At which biaxial strain in the (001) plane does the density of TiN (rock salt) come to 5.121 g/cm³, within 0.030 g/cm³? We answer this with calculations using PBE in Quantum ESPRESSO 7.5. Runs are possible only at -3, -1.5, 0, +1.5 and +3 %, and the search therefore stays within this set.

We begin with a run at 0 %. It gives 5.364 g/cm³. The current value is too high. Since stretching a crystal usually lowers its density, the search moves to +3 %, which gives 5.118 g/cm³. The value falls within the tolerance. We stop the search. Between the runs, linear interpolation puts the exact value of 5.121 g/cm³ near +2.96 %.